The target is a maximum zone-centre phonon frequency without LO shift of 335.2 cm⁻¹, with a tolerance of 8.0 cm⁻¹. We compute candidates from 10 crystals that contain molybdenum one after the other, using r2SCAN+rVV10 in the unnamed plane-wave code.

The following table gives the mean nearest-neighbour distance of the candidates, as obtained in earlier calculations.

```
candidate,structure,mean nearest-neighbour distance (Å)
MoSe2,P-6m2,2.527
NbMoTe4,P-6m2,2.761
WMoSe4,P-6m2,2.529
MoTe2,R3m,2.721
PtMoTe4,P-6m2,2.719
WMoO4,P-6m2,2.029
MoTeSe,P6_3mc,2.599
WMoS4,P-6m2,2.405
WMoTe4,P-6m2,2.722
Mo2Te3Se,P3m1,2.661
```

Among crystals that contain molybdenum, a larger mean nearest-neighbour distance has mostly gone together with a lower maximum zone-centre phonon frequency without LO shift in earlier results, and the search makes use of this.

The first candidate is WMoTe4, and its maximum zone-centre phonon frequency without LO shift comes out as 291.6 cm⁻¹. The result lies below the target. We move to a smaller mean nearest-neighbour distance and choose Mo2Te3Se (2.661 Å), which yields 318.2 cm⁻¹. A straight line through the two latest results points to a mean nearest-neighbour distance near 2.622 Å. Of the candidates left, MoTeSe (P6_3mc) (2.599 Å) fits best. It gives 324.7 cm⁻¹. A straight line through the last two results puts the target at a mean nearest-neighbour distance of about 2.499 Å. Among the remaining candidates MoSe2 comes nearest (2.527 Å), and it gives 355.2 cm⁻¹. From a linear estimate through the last two points, the target lies at a mean nearest-neighbour distance of about 2.574 Å. WMoSe4, at 2.529 Å, comes closest and returns 354.3 cm⁻¹. The search ends here without a match. The results so far and the search rule place the wanted mean nearest-neighbour distance between 2.529 Å and 2.599 Å, but none of the untried candidates falls in that range. The closest value comes from MoTeSe (P6_3mc), at 324.7 cm⁻¹.